**Picking a crystal by refractive index among crystals that contain selenium**

I wanted one of 13 crystals that contain selenium with a refractive index of 2.237, within 0.020. The candidates were calculated one by one with r2SCAN in the unnamed code. Earlier calculations give the following band gap for the candidates:

```
candidate	band gap (eV)
MgZn3Te2Se2 (C2)	1.99
Mg3ZnSe4 (P-43m)	2.81
CuBSe2 (I-42d)	1.72
Be4Se3S (P-43m)	3.05
BaYSe2F (P4/mmm)	1.98
GaSe (Pnnm)	1.51
Y2Si2Se7 (C2/m)	0.85
Zn2SeS (I-42d)	2.24
Mg2TeSe (P4/mmm)	1.31
Zn2BeSe2S (P3m1)	2.53
LiGaSeS (I2_12_12_1)	3.15
SiSe2 (C222_1)	2.29
MgSe (wurtzite)	3.35
```

Looking at earlier results for crystals that contain selenium, those with a larger band gap tend to have a lower refractive index. I used that to pick candidates. Starting with Be4Se3S, the calculated refractive index is 2.329. That's above the target. Next is MgSe, whose band gap is larger at 3.35 eV, and it gives 2.058. A straight-line fit to the last two points suggests a band gap of about 3.15 eV. That makes LiGaSeS (3.15 eV) the best remaining pick, and it comes out at 2.229. It's within the tolerance, so this is the one. Total: three runs.